# Picking a crystal by band gap among crystals that contain gallium

Here's a search through 10 crystals that contain gallium for a band gap of 1.383 eV (tolerance 0.100 eV). Each band gap is a PW91 calculation in VASP 6.6.1, done one candidate at a time. The crystal structures were relaxed beforehand with a different method, PBEsol. For each candidate, the mean atomic mass is already available:

| candidate | structure | mean atomic mass (u) |
|---|---|---|
| AlGaIn6N8 | Cm | 56.1 |
| GaF3 | R-3c | 31.7 |
| GaAlAs2 | Cm | 61.6 |
| GaInSb2 | R3m | 107.0 |
| GaAuS2 | R-3m | 82.7 |
| GaInCu2Se4 | I-4 | 78.4 |
| Al2GaSb2As5 | Cm | 74.2 |
| Ga4BiSb3 | Pm | 106.6 |
| Al3Ga2InAs2P4 | P1 | 50.7 |
| Al3Ga5N8 | I-4m2 | 33.9 |

For crystals that contain gallium, earlier results suggest that those with a higher mean atomic mass mostly have a smaller band gap. That helps narrow down which candidate to try. First up: GaAuS2, with a band gap of 0.647 eV. Since the result is below the target, I picked a crystal with a lower mean atomic mass, Al2GaSb2As5 with 74.2 u, and got 0.000 eV. Al2GaSb2As5 went in the opposite direction to what the mean atomic mass suggested, so the mean atomic mass is only a rough guide. Since the result is below the target, I picked a crystal with a lower mean atomic mass, Al3Ga2InAs2P4 with 50.7 u, and got 1.400 eV. It's within the tolerance, so this is the one. Total: three runs.